This section shows how the biaxial strain in the (110) plane needed for a volume per atom of 17.61 Å³ in HfAl3 (I4/mmm) can be found by calculation. We accept a deviation of 0.04 Å³ and use PBEsol in Quantum ESPRESSO 7.5. It should be kept in mind that runs are possible at 0, +1, +2 and +3 % and at no other settings.

A first calculation is made at 0 %. The result is 16.77 Å³. The value so far is too low. We know that stretching a crystal usually gives it more volume, so the next setting to try is +1 %. It gives 17.05 Å³.

The last two runs define a straight line, which crosses the target at approximately +3.0 %. At the nearest available setting, +3 %, we obtain 17.63 Å³. The value agrees with the target of 17.61 Å³ within the tolerance, which concludes the search after three runs.